Finding the share of As replaced by P that gives InAs (zinc blende) a chosen density

For InAs (zinc blende), what share of As replaced by P gives a density of 5.0 g/cm³ within 0.1 g/cm³? Calculations with PET-OMAD-S, done in UPET, will tell us. The available settings are 0, 25, 50, 75 and 100 %. Any answer therefore has to be one of these values.

At 100 %, the starting point, the calculation yields 4.8 g/cm³. We started at the edge of the range of settings. That result was too low, which left only the settings on one side as candidates. Of these, 75 % came next, with a result of 5.0 g/cm³. This result meets the target within the tolerance, so we stopped the search at this point.